The task is to find which of 9 crystals of space group P-4m2 has a maximum zone-centre phonon frequency without LO shift of 367 cm⁻¹, within 10 cm⁻¹. The maximum zone-centre phonon frequency without LO shift is calculated for one candidate at a time with PET-OMat-S in UPET. The volume per atom of each candidate is known from earlier calculations and is listed below.

```
candidate    volume per atom (Å³)
AlFeCu3Pd3                 13.526
ZrNbO4                     11.282
CdCo3O4                    13.322
InAuP2                     23.233
Nb4Ir3P8                   15.610
Si3Sn                      23.815
GeSnPbC                    24.114
In2Co3Ni3C2                11.428
Ca3LaPb8                   34.688
```

Earlier results for crystals of space group P-4m2 show that those with a larger volume per atom mostly have a lower maximum zone-centre phonon frequency without LO shift. This guides the choice of candidates.

InAuP2 is calculated first. Its maximum zone-centre phonon frequency without LO shift is 320 cm⁻¹. Since the value falls short of the target, the search moves to a smaller volume per atom and takes Nb4Ir3P8 (15.610 Å³). Its result is 370 cm⁻¹. This meets the target within the tolerance, and the crystal sought is thus identified.